### Tuning the volume per atom of MgZnAl4O8 (F-43m) by biaxial strain in the (001) plane

Using VASP with PBE, runs at several values of the biaxial strain in the (001) plane are made until the volume per atom of MgZnAl4O8 (F-43m) is within 0.02 Å³ of 9.99 Å³. Runs are available only at the following settings: 0, +1.2, +2.4 and +3.6 %.

The first run, at 0 %, gives 9.74 Å³. So far the result is too low. It is known that stretching a crystal usually gives it more volume, which points the search toward +2.4 %. That run gives 9.95 Å³.

That moved in the right direction, though not far enough. The next run, at +3.6 %, gives 10.05 Å³. The search ends without a match. Settings +2.4 % and +3.6 % are neighbours, and the target of 9.99 Å³ falls between their results, yet both miss the tolerance. The nearer one is +2.4 %, which gives 9.95 Å³. Drawing a straight line between the two results puts 9.99 Å³ at roughly +2.9 %.

All runs from this section are collected below, in the order in which they were made.

| strain (%) | volume per atom (Å³) |
|---|---|
| 0 | 9.74 |
| 2.4 | 9.95 |
| 3.6 | 10.05 |